Calculations with PET-MAD-S 1.6 in UPET locate the biaxial strain in the (001) plane that brings the mean nearest-neighbour distance of Ta2AsP (Imm2) to 2.5303 Å, within 0.0010 Å. The runs are restricted to -2.25, -1.5, -0.75 and 0 %.

Run one, at 0 %, gives 2.5458 Å. It is known that stretching a crystal usually moves its atoms apart. As the value obtained so far is too high, -0.75 % is chosen next and yields 2.5379 Å. By a straight line through the two latest runs, the target lies at about -1.47 %, so -1.5 % is next, giving 2.5303 Å. The result matches the target of 2.5303 Å within the tolerance, so the search ends after three runs.